### HfCd2Cu4SnS8 (Amm2): finding the strain along [100] under uniaxial stress that gives the wanted uniaxial stress

I want to know at which strain along [100] under uniaxial stress the uniaxial stress of HfCd2Cu4SnS8 (Amm2) reaches -0.6 GPa, within 0.1 GPa. I answer this with r2SCAN calculations in VASP. The available runs cover -1.6, -0.8, +0.8 and +1.6 % and nothing in between.

The first run, at +1.6 %, gives 1.2 GPa.
With the value too high, I used what is known from physics: more stretching needs more tensile stress. That pointed me to +0.8 %, and the run gave 0.6 GPa.
From a straight line through the last two runs I expect the target near -0.80 %, so I go to -0.8 %, the closest available. The result is -0.6 GPa.
That is close enough, so no further runs were needed.